Calculations with PBE+D3(BJ), carried out in VASP 6.6.1, were used to determine the pressure at which the volume per atom of SnO (Cmc2_1) equals 16.0 Å³ within 0.1 Å³. The search is restricted to the computed settings, namely 0, 1.5, 3 and 6 GPa.

Starting at 1.5 GPa, the value obtained is 16.7 Å³. As pressure lowers the volume per atom, and the value obtained so far was too high, the search continued with 6 GPa. The result was 15.5 Å³. From the last two points, a linear estimate puts the target at roughly 4.1 GPa. The nearest setting is 3 GPa, where the result is 16.1 Å³. This value lies within the tolerance of the target, and the search stops after three runs.